Our candidates are 17 crystals of space group P3m1. The goal is a maximum zone-centre phonon frequency without LO shift of 369.2 cm⁻¹, within 30.0 cm⁻¹. Each calculation uses SevenNet-l3i5 in SevenNet 0.13.0 and covers one crystal.

The table below lists the bulk modulus for every candidate, taken from earlier calculations.

```
candidate,bulk modulus (GPa)
Mg3Zn2CdO6,113.32
MgZnTe2,37.65
MgHg2SeS2,45.53
Si5GeSn2,58.06
Zn5HgTe6,42.31
LiSbTeSe,26.73
CrWCN,384.76
ScAlN2,153.68
Zn5CuO6,126.37
Al6CoCu2Ag,106.03
FeNiPt,199.67
InAuTeSe,44.05
Zn4Te3Se,46.34
Hf3Al2W3C4,168.83
MgZnCdS3,57.70
Si2GeSnC2,111.45
Ta2NbCN2,325.50
```

Earlier results for crystals of space group P3m1 show that those with a higher bulk modulus mostly have a higher maximum zone-centre phonon frequency without LO shift. We use this to guide the choice. Our first calculation is for Mg3Zn2CdO6. It gives 587.1 cm⁻¹. We are above the target. So we look for a lower bulk modulus. LiSbTeSe, at 26.73 GPa, gives 224.2 cm⁻¹. From the last two results, a straight line points to a bulk modulus of roughly 61.33 GPa. We take Si5GeSn2, with 58.06 GPa, as the closest. It gives 401.1 cm⁻¹. The linear estimate from the last two results is a bulk modulus of about 52.41 GPa. MgZnCdS3, at 57.70 GPa, is the nearest one left. Its result is 349.7 cm⁻¹. It meets the target within the tolerance. We have found our crystal.